The goal is to find the biaxial strain in the (001) plane that brings the density of TaNb2N3 (Pmn2_1) to 10.177 g/cm³, with a tolerance of 0.020 g/cm³. Each run is an r2SCAN calculation in VASP. The available runs cover -1.6, -0.8, 0, +0.8 and +1.6 %, and no other settings.

Our first run is at 0 %. The result is 10.430 g/cm³. At this point the result is too high, and stretching a crystal usually lowers its density. The search therefore continues with +1.6 %, which yields 10.191 g/cm³. We are within the tolerance now, so the search stops here after two runs.